I wanted one of 11 films that contain phosphorus with an electron affinity of 3.811 eV, within 0.040 eV. The candidates were calculated one by one with LDA in SIESTA. For the geometries, I used structures that had already been relaxed with r2SCAN, a different method.

These are the band gap values from earlier calculations, one per candidate:

```
candidate           crystal structure    film  band gap (eV)
In2AsP(11-20)                     R3m   6.3 Å          0.555
Ga5P4N(100)                      Imm2   7.4 Å          1.426
Al5SbAs3P(11-20)                  R3m   8.1 Å          0.963
Ba2Sr2P2O(100)                 I4/mmm   9.6 Å          1.169
Ga2In3As3P2(11-20)                R3m   6.2 Å          0.489
Ga3Sb2P(100)                     Imm2   6.2 Å          0.156
Al2PN(11-20)                     P3m1   6.9 Å          1.492
AlGaPN(11-20)                    P3m1   7.0 Å          1.183
GaIn2AsP2(010)                     Cc  18.5 Å          0.902
GaP(11-20)                   wurtzite   7.7 Å          1.673
Al3GaInP5(11-20)                  R3m   3.9 Å          2.118
```

Earlier results for films that contain phosphorus show that a larger band gap mostly goes with a smaller electron affinity, so that's a useful guide for picking the next candidate.

The first calculation is for Ga2In3As3P2(11-20). It gives 4.730 eV. Since the result is above the target, I picked a crystal with a larger band gap, Al5SbAs3P(11-20) with 0.963 eV, and got 4.246 eV. A straight line through the last two results puts the target at a band gap of about 1.389 eV. Of the candidates left, Ga5P4N(100) is closest (1.426 eV), and it gives 4.077 eV. Too high. Moving to a larger band gap, the next candidate is Al2PN(11-20) (1.492 eV), which gives 3.800 eV. This crystal fits 3.811 eV, which means the search is over after four runs.